# Search among crystals that contain titanium for a target density

The question addressed was which of 9 crystals that contain titanium would have a density of 8.072 g/cm³ with a tolerance of 0.200 g/cm³. Calculations with PET-OMat-S in UPET were performed on one candidate at a time. Values of the mean atomic mass, already known for every candidate, are given in the table below.

```
candidate	structure	mean atomic mass (u)
TiPdSi2	Pmmm	52.6
HfTi3Si8	Amm2	45.6
TiNiPt2Si4	Pm	76.1
TiAl3	Pmm2	32.2
TiTaAl9Ni	Fmm2	44.2
TiAlCoIr	Pmmm	81.5
HfTiCo2Si2	P2_1/m	66.7
BaSrTi2O6	R3m	41.7
ZrTiWC	P-6m2	83.7
```

The choice of candidates was guided by earlier results for crystals that contain titanium, in which the density was mostly higher where the mean atomic mass was higher. The first calculation, for TiNiPt2Si4, yielded 8.598 g/cm³. To lower the result, a candidate with a lower mean atomic mass was selected, namely HfTiCo2Si2 (66.7 u). It gave 8.048 g/cm³. This result identified the crystal that had been sought, after two runs.